### Screening of films with (11-20) faces for a target surface energy

Among 13 films with (11-20) faces, a crystal with a surface energy of 1.00 J/m² within 0.09 J/m² is sought. The candidates are calculated one after another with PBE in VASP.

For each candidate, the mean nearest-neighbour distance obtained in earlier calculations is given in the table below.

| candidate | crystal structure | film | mean nearest-neighbour distance (Å) |
|---|---|---|---|
| KInS2(11-20) | R-3m | 7.9 Å | 2.697 |
| CaZn2As2(11-20) | P-3m1 | 8.4 Å | 2.593 |
| ZnCdHgSe3(11-20) | P3m1 | 8.6 Å | 2.541 |
| ScInO3(11-20) | R3c | 8.2 Å | 2.063 |
| Y2SO2(11-20) | P-3m1 | 3.8 Å | 2.230 |
| ZrHfN2(11-20) | P-6m2 | 4.8 Å | 2.114 |
| ZnPtSn2(11-20) | P-3m1 | 6.6 Å | 2.674 |
| InAgS2(11-20) | R-3m | 7.6 Å | 2.369 |
| TaC(11-20) | WC type | 10.7 Å | 2.187 |
| AlGa2SbP2(11-20) | P3m1 | 6.1 Å | 2.422 |
| AlGaAg2O4(11-20) | P-3m1 | 4.5 Å | 1.904 |
| Al2PN(11-20) | R3m | 3.4 Å | 1.934 |
| MgZnCdTe3(11-20) | P3m1 | 9.1 Å | 2.719 |

The choice of candidates was guided by earlier results for films with (11-20) faces, according to which those with a larger mean nearest-neighbour distance mostly show a lower surface energy. For ZrHfN2(11-20), the first crystal calculated, the surface energy comes out as 2.43 J/m². This result is too high, so a crystal with a larger mean nearest-neighbour distance is taken next: ZnPtSn2(11-20), with a mean nearest-neighbour distance of 2.674 Å. It gives 0.74 J/m². A straight-line estimate through the latest two results gives a mean nearest-neighbour distance of about 2.588 Å. Of the candidates not yet calculated, CaZn2As2(11-20) lies nearest, at 2.593 Å, and yields 0.60 J/m². The value for CaZn2As2(11-20) does not follow the rule of thumb and lies further from the target. Other factors besides the mean nearest-neighbour distance must therefore play a role, and the search goes on. To raise the result, a crystal with a smaller mean nearest-neighbour distance is selected: AlGa2SbP2(11-20) (2.422 Å). Its calculation yields 0.57 J/m². The result for AlGa2SbP2(11-20) moved away from the target, contrary to the rule of thumb, so the mean nearest-neighbour distance alone does not decide the outcome. The search is nevertheless continued. To raise the result, a crystal with a smaller mean nearest-neighbour distance is selected: Y2SO2(11-20) (2.230 Å). Its calculation yields 1.01 J/m². The target of 1.00 J/m² is reached within the tolerance, and the search was completed after five runs with this crystal.